Volume per atom of IrGe (Pnma) as a function of biaxial strain in the (001) plane

We search for the biaxial strain in the (001) plane that brings the volume per atom of IrGe (Pnma) to 15.434 Å³ ± 0.010 Å³, using PBEsol in VASP 6.6.1. Runs are restricted to -1, -0.5, 0, +0.5 and +1 %, with no intermediate settings possible.

The first run, at 0 %, gives 15.466 Å³. The search moves to -1 %, because the value is too high and stretching a crystal usually gives it more volume. The result there is 15.342 Å³. Between -1 % and 0 % the value crosses the target, so -0.5 % is chosen next. It gives 15.404 Å³. Between the neighbouring settings -0.5 % and 0 %, the result crosses 15.434 Å³, but neither setting lands within the tolerance. The nearest result is 15.404 Å³, at -0.5 %. Interpolating linearly between the two gives about -0.26 % for the target.